We want the biaxial strain in the (0001) plane at which TaNb2Co8Mo (R3m) has a strain normal to the plane of 1.627 %, give or take 0.200 %, and find it with MACE-MPA-0 in MACE. Only the settings -2, -1, +1 and +2 % are available for runs.

The first run, at -2 %, gives 2.017 %.
The current value is too high. It is known that a crystal that is stretched in a plane usually gets thinner across it, so +1 % is the sensible next step. The run at +1 % gives -0.945 %.
With the target bracketed by the runs at -2 % and +1 %, a run at -1 % in between follows. It gives 0.988 %.
The target of 1.627 % sits between the values for the adjacent settings -2 % and -1 %, and neither lies within the tolerance. The search therefore stops with no setting found. The best of the two is -2 %, at 2.017 %, and linear interpolation suggests the target would be reached at about -1.6 %.

Summary of runs, earliest first:

```
strain (%)  normal strain (%)
-2                      2.017
1                      -0.945
-1                      0.988
```